I want to find the biaxial strain in the (110) plane at which TiRh (P4/mmm) has a volume per atom of 14.85 Å³, within 0.02 Å³. For this, I run PBE calculations in CP2K. My calculations are restricted to the settings -3, -2, -1 and 0 %, so I cannot evaluate any value in between.

At 0 %, the first calculation yields 15.06 Å³. The result so far is too high. Since stretching a crystal usually gives it more volume, I move to −1 %, which gives 14.96 Å³. The linear estimate from the last two runs is about −2.1 %. The closest setting is −2 %. It gives 14.85 Å³. That meets the target of 14.85 Å³ within the tolerance, and the search ends after three runs.